Finding the pressure that gives H2C6S2I2O (P-1) the wanted lattice parameter b

Using the unnamed code with HSE06+D3(BJ), I searched for the pressure at which the lattice parameter b of H2C6S2I2O (P-1) comes to 6.9820 Å, within 0.0300 Å. For this check, the available settings are 0, 1.5, 3 and 4.5 GPa, so the answer has to come from one of those.

At 4.5 GPa the result is 6.8470 Å. Pressure usually shortens the lattice parameters. Given that the value is too low, 1.5 GPa is the sensible next setting, and it gives 7.1658 Å. Drawing a straight line through the last two results puts the target near 3.2 GPa. I ran the nearest setting, 3 GPa, and got 6.9803 Å. Good enough. The search ends here, after three runs in total.

For reference, these are all the runs from this search, in the order they were carried out.

| pressure (GPa) | b (Å) |
|---|---|
| 4.5 | 6.8470 |
| 1.5 | 7.1658 |
| 3 | 6.9803 |